Thickness of a film with (110) faces required for a specified work function in AgAu (P4/mmm)

For AgAu (P4/mmm), the thickness of a film with (110) faces is varied until the work function equals 4.84 eV within 0.01 eV. Each run is a PBE calculation in GPAW. Calculations can be carried out for 4.1, 6.2, 8.2 and 10.3 Å only, and at no other setting.

The first run, at 10.3 Å, gives 4.55 eV. The first run used an end setting of the range and the result was too low. Only settings on one side remain. The next run uses 8.2 Å, which gives 4.61 eV.

The step was too small. Going further, to 4.1 Å, gives 4.84 eV. The target of 4.84 eV is met within tolerance, and the search stops here.